For AlInP2 (R3m), the strain along [11-20] under uniaxial stress that gives a uniaxial stress of 1.257 GPa within 0.300 GPa is determined with r2SCAN, using the unnamed plane-wave code. Only the settings -2.4, -1.2, +1.2 and +2.4 % are available for runs.

At −1.2 %, a value of −1.356 GPa is obtained in the first run. The value obtained so far is too low. Since more stretching needs more tensile stress, +1.2 % was run next, and 1.292 GPa was obtained.

This is within the tolerance, and the search ends after two runs. Interpolated between the calculated points, the setting for exactly 1.257 GPa is about +1.17 %.